A screen of crystals that contain zinc by effective electron mass

The task is to find, among 13 crystals that contain zinc, one with an effective electron mass of 0.129 mₑ, to within 0.008 mₑ. Each candidate is calculated separately with PBE in GPAW 26.7.0. The crystal structures were relaxed beforehand with LDA, a different method from the one used for the values here.

For each candidate, the band gap is already known from previous calculations:

```
candidate            band gap (eV)
Mg3ZnO4 (P3m1)                 2.2
Zn5CdTe3Se3 (Cm)               0.9
Mg3ZnSe4 (P3m1)                2.0
Zn8Cd2Te3Se4S3 (Pm)            0.8
Zn8Cd2Te5Se4S (Pm)             0.6
Zn5CdTeSe3S2 (Cm)              0.9
Zn4SeS3 (P3m1)                 1.8
Mg2ZnCdO4 (P3m1)               1.0
ZnCdSb3I (Cc)                  1.0
Mg2Zn3O5 (Cm)                  1.7
Zn8Cd2TeSe4S5 (Pm)             1.1
Zn5CdTe2Se3S (Cm)              1.0
Sc2TiZnO6 (R3)                 3.3
```

Earlier data on crystals that contain zinc show a tendency that helps here. Those with a larger band gap mostly also have a larger effective electron mass, and the next candidate is chosen accordingly. The first calculation, for Zn4SeS3, gives an effective electron mass of 0.168 mₑ. Since the result lies above the target, we turn to a crystal with a smaller band gap. This is Mg2Zn3O5, at 1.7 eV, and it gives 0.255 mₑ. This is a step in the wrong direction. For Mg2Zn3O5 the band gap did not predict the result well, which shows that other factors matter too. The search goes on. Since the result lies above the target, we turn to a crystal with a smaller band gap. This is Zn8Cd2TeSe4S5, at 1.1 eV, and it gives 0.134 mₑ. Zn8Cd2TeSe4S5 meets the target with 0.134 mₑ, after three runs.